# Screening crystals that contain germanium for a target transverse speed of sound

Which of 12 crystals that contain germanium has a transverse speed of sound of 3.19 km/s, within 0.10 km/s? The transverse speed of sound is calculated for one candidate at a time with PET-MAD-S 1.6 in UPET. The table below lists the mean nearest-neighbour distance of each candidate, taken from earlier calculations.

```
candidate,mean nearest-neighbour distance (Å)
Ge3Sb4 (P6_3/m),2.70
SiGe4Sn2Pb (Pm),2.56
Ge3Sn2C (Imm2),2.23
MgGeO3 (R-3c),1.79
GeSn6Pb9 (R3m),2.87
NbWSi2Ge2 (P4mm),2.66
Ge2SnTe2Se (P-3m1),2.96
Ge4Te3SeS4 (R3m),2.55
Ge3Sn3N8 (Imm2),1.99
Si3Ge3N8 (C2),1.76
WSiGe (Cmme),2.61
ZnCu2GeSe4 (Ama2),2.40
```

For crystals that contain germanium, earlier results point to a trend: a larger mean nearest-neighbour distance mostly comes with a lower transverse speed of sound. The choice of candidates follows it.

1. Starting with SiGe4Sn2Pb, the calculation gives 2.25 km/s.
2. For Ge3Sn2C, chosen for its smaller mean nearest-neighbour distance of 2.23 Å after a result that was too low, the calculation gives 2.53 km/s.
3. The next candidate, Ge3Sn3N8, has a smaller mean nearest-neighbour distance (1.99 Å), as the last result was too low. It gives 4.14 km/s.

Search outcome: the results so far and the rule guiding the search indicate that the wanted crystal should have a mean nearest-neighbour distance between 1.99 Å and 2.23 Å. None of the untried candidates falls in that range. The closest value found was that of Ge3Sn2C, at 2.53 km/s, after three runs.